At which biaxial strain in the (001) plane does the volume per atom of FeCoB (Ima2) reach 8.420 Å³, within 0.010 Å³? LDA calculations in Quantum ESPRESSO answer this. Calculations are available only at -1.5, -0.75, 0, +0.75 and +1.5 %.

First run: 0 %, giving 8.284 Å³.

So far the value is too low. It is known that stretching a crystal usually gives it more volume. Accordingly +1.5 % is tried next and yields 8.425 Å³.

This value is close enough to 8.420 Å³, so no further runs are needed. Total: two runs.